Band gap of Ga2AsP (P-4m2) as a function of biaxial strain in the (001) plane

Question: at which biaxial strain in the (001) plane does the band gap of Ga2AsP (P-4m2) reach 0.71 eV, within 0.02 eV? Calculations with PBE+D3 in GPAW answer it. The set of possible settings is fixed. It consists of 0, +0.75, +1.5 and +2.25 %.

The first run is at 0 %. It gives 0.90 eV. The first run used a setting at one end of the range. Its result was too high. Only settings on one side remain. The next run uses +0.75 % and gives 0.82 eV. From the last two runs, a straight line puts the target at about +1.78 %. At +1.5 % the value is 0.70 eV. At +1.5 %, 0.70 eV. The target of 0.71 eV is reached.